### Finding the strain along [110] under uniaxial stress that gives CuPt7 (Fm-3m) the density we want

At what strain along [110] under uniaxial stress does the density of CuPt7 (Fm-3m) reach 20.32 g/cm³, to within 0.01 g/cm³? In this example we answer that question with PBEsol calculations in GPAW. We are limited to a fixed set of settings here, namely -1, -0.5, 0, +0.5 and +1 %, so no other values can be chosen.

The first run, at 0 %, gives 20.26 g/cm³.

With the value currently too low, we can use the fact that stretching a crystal usually lowers its density. This points us to -1 %, which gives 20.32 g/cm³. This is within the tolerance, so we can stop. At -1 % we have 20.32 g/cm³, after two runs in total.